# Selection among crystals that contain sulfur by minimum direct gap

Among 12 crystals that contain sulfur, one with a minimum direct gap of 0.8 eV to within 0.1 eV is sought. Candidates are calculated one after another, using HSE06@PBE in GPAW. Before these calculations, all structures were relaxed with rev-vdW-DF2.

The following table lists the mean atomic mass, already known, for each candidate.

\begin{tabular}{lrr}
\hline
candidate & structure & mean atomic mass (u) \\
\hline
MoSeS & P6\_3mc & 68.99 \\
WMoS4 & Pmma & 68.01 \\
GeSnS4 & P-3m1 & 53.26 \\
Ge3PbSe2S2 & Imm2 & 80.89 \\
Ge2Sn2TeSe2S & Pm & 87.54 \\
HfSnSe2S2 & P3m1 & 86.54 \\
Sn3Se2S4 & P3m1 & 71.37 \\
Ge3SnS4 & Pm & 58.10 \\
Pb3SO6 & P2\_1/m & 74.97 \\
Pb4TeSeS2 & Pm & 137.44 \\
MoSeS & P-6m2 & 68.99 \\
GeSnBi4S8 & C2/m & 91.70 \\
\hline
\end{tabular}

The selection relies on a trend seen in earlier results for crystals that contain sulfur: a higher mean atomic mass mostly accompanies a smaller minimum direct gap. The first calculation, for MoSeS (P6_3mc), gives 2.0 eV. As the result lies above the target, GeSnBi4S8 is chosen next for its higher mean atomic mass of 91.70 u. It yields 1.0 eV. Since the value exceeds the target, the search moves to a higher mean atomic mass and takes Pb4TeSeS2 (137.44 u). Its result is 0.7 eV. This lies within the tolerance, which identifies this crystal as the one sought.